Search among crystals of two elements by density

Among 11 crystals of two elements, a crystal with a density of 4.84 g/cm³ within 0.40 g/cm³ is sought. The density is calculated for one candidate at a time, with r2SCAN+rVV10 in the unnamed plane-wave code. Each candidate is listed below with its known mean atomic mass.

| candidate | mean atomic mass (u) |
|---|---|
| Ti3Te4 (R-3m) | 93.4 |
| Te2C (CdI2 type) | 89.1 |
| GaP (rock salt) | 50.3 |
| Ni3Sn4 (C2/m) | 93.0 |
| ZrS2 (CdI2 type) | 51.8 |
| GaBi (rock salt) | 139.4 |
| MoS2 (P6_3mc) | 53.4 |
| TaIr3 (P6_3/mmc) | 189.4 |
| Mn3Ir (P6_3/mmc) | 89.3 |
| VS2 (P6_3mc) | 38.4 |
| SnO2 (P4_2/nmc) | 50.2 |

The choice is guided by earlier results for crystals of two elements, in which a higher mean atomic mass mostly came with a higher density.

Calculation of the first candidate, Ti3Te4, yields 6.01 g/cm³. With the result too high, Te2C is calculated next, as its mean atomic mass of 89.1 u is lower. The value obtained is 7.03 g/cm³. A step away from the target is seen for Te2C, against the rule of thumb. The mean atomic mass is thus not all that matters. The search is resumed. A lower mean atomic mass is sought because the last value is too high. The candidate MoS2 (53.4 u) is taken and gives 4.98 g/cm³. This result is close enough to 4.84 g/cm³, and the crystal is taken as the one sought. In total, three runs were made.